The aim is to find the biaxial strain in the (100) plane at which ScNbPb2O6 (Amm2) has a density of 7.938 g/cm³, to within 0.020 g/cm³. Calculations were performed with PBE using VASP. Calculations are available only at the following settings: -4.5, -3, -1.5 and 0 %.

At 0 %, the initial calculation yields 7.484 g/cm³. As stretching a crystal usually lowers its density, and the value obtained so far was too low, the search continued with -3 %. The result was 7.787 g/cm³.

A linear estimate from the last two results places the target near -4.5 %. The closest setting, -4.5 %, gives 7.944 g/cm³. As the result falls within the tolerance, the search is complete.

The following table gives all runs described above, in the order in which they were made.

```
strain (%),density (g/cm³)
0,7.484
-3,7.787
-4.5,7.944
```